Among 9 crystals that contain bromine, we seek a crystal whose minimum optical phonon frequency equals 51.3 cm⁻¹ to within 2.0 cm⁻¹. Candidates are calculated one after the other with rev-vdW-DF2, using Quantum ESPRESSO 7.5.

For each candidate, the table below gives the volume per atom obtained in previous calculations.

```
candidate  structure  volume per atom (Å³)
HgBr2         Cmc2_1                32.632
SnPbBr4         C2/m                34.997
Ga2AsBr          R3m                28.282
BiBrO         P4/nmm                21.336
PbBr2         P6_3mc                35.588
InBr            Cmcm                32.369
PbIBr           P3m1                38.681
BeBr2           Ibam                26.424
LiBr          I4/mmm                24.376
```

The selection relies on a trend found earlier for crystals that contain bromine: a larger volume per atom mostly accompanies a lower minimum optical phonon frequency.

SnPbBr4 is calculated first and gives 25.8 cm⁻¹. Since the value is too low, the search moves to a smaller volume per atom and takes BeBr2 (26.424 Å³), which yields 52.3 cm⁻¹. This crystal is therefore the one sought, and the search ends.